Exercise: choosing among crystals that contain aluminium by bulk modulus

Exercise: which of 10 crystals that contain aluminium has a bulk modulus of 173.77 GPa, within 5.00 GPa? The bulk modulus is calculated with MACE-MPA-0 in MACE, one candidate at a time.

Start from formation energy, known for each candidate from earlier calculations.

```
candidate           formation energy (eV/atom)
Al2CoPt (Imm2)                           −0.76
TaAl6W (C2/m)                            −0.26
ZnAlGa3CdO8 (Cm)                         −1.94
ScAl4Ga3N8 (Cm)                          −1.11
AlInS3 (R32)                             −0.73
MgZnAlCuTe4 (I-4)                        −0.52
AlGaIn2Sb4 (P-4m2)                       −0.13
Al3GaSbAs2P (Cm)                         −0.38
NbAl2Ni (Heusler)                        −0.17
LiAl2Co (Heusler)                        −0.40
```

Earlier results for crystals that contain aluminium show that a higher formation energy mostly goes with a lower bulk modulus. This guides the choice.

The first candidate is LiAl2Co, with a bulk modulus of 104.71 GPa. To bring the value up, we choose a lower formation energy. ScAl4Ga3N8 has −1.11 eV/atom and gives 166.26 GPa. This is too low, so a crystal with a lower formation energy comes next: ZnAlGa3CdO8, with a formation energy of −1.94 eV/atom. It gives 172.94 GPa. This crystal meets the tolerance and ends the search.